The minimum direct gap of NaAuBr2 (R-3m) should come to 0.867 eV, within 0.005 eV. I search over the pressure, with PBEsol in VASP. My choice is limited to 0, 0.5, 1 and 2 GPa.

I start at 0 GPa. It gives 0.820 eV. I started at one end of the available settings and the value was too low. Every remaining setting lies on one side. With 0.5 GPa the value is 0.845 eV. A linear estimate gives about 0.94 GPa. I take 1 GPa, the nearest setting, and get 0.870 eV. This result is within the tolerance, so no further runs are needed.